This search goes through 11 crystals of two elements until one reaches a maximum instantaneous d-shell moment of 1.53 μB within 0.03 μB. Calculations use PBEsol+DMFT in w2dynamics 1.1.5 on the bands of Quantum ESPRESSO 7.5, one candidate at a time. The geometries used here were relaxed with r2SCAN+D3(BJ) in a separate step. The DMFT results are for the paramagnetic state at 600 K.

Earlier calculations give the following values of maximum lasting d-shell moment for the candidates.

```
candidate	max. lasting moment of a d shell (μB)
NbO2 (R3m)	0.308
PdSe2 (Pnnm)	0.090
NiO2 (CdI2 type)	0.000
NbS2 (P6_3/mmc)	0.243
TiS2 (Pa-3)	0.083
VSe2 (CdI2 type)	0.627
RuS4 (C2/c)	0.106
V2O5 (P2_1/m)	0.061
TiSe2 (R-3m)	0.056
PdO2 (CdI2 type)	0.029
VS2 (P6_3/mmc)	0.476
```

In earlier results for crystals of two elements, the maximum instantaneous d-shell moment is mostly larger where the maximum lasting d-shell moment is larger. The search relies on this within these crystals. The search begins with V2O5, whose maximum instantaneous d-shell moment is 1.46 μB. Too low. The next candidate, RuS4, has a larger maximum lasting d-shell moment of 0.106 μB and gives 1.53 μB. This is the crystal the search was looking for.